# Ru (hcp): finding the biaxial strain in the (0001) plane that gives a wanted volume per atom

This entry tracks a search for the biaxial strain in the (0001) plane that brings the volume per atom of Ru (hcp) to 13.2 Å³, within 0.1 Å³, using r2SCAN calculations in GPAW. Calculations are available only at the following settings: -1.6, -0.8, 0, +0.8 and +1.6 %.

A first calculation at 0 % yields 13.6 Å³.

The value so far is too high. Since stretching a crystal usually gives it more volume, the next setting to try is −0.8 %, which gives 13.4 Å³.

A straight line through the last two runs reaches the target at about −1.60 %. The nearest available setting is −1.6 %, which gives 13.2 Å³.

This is within the tolerance of the target, so the search stops here after three runs.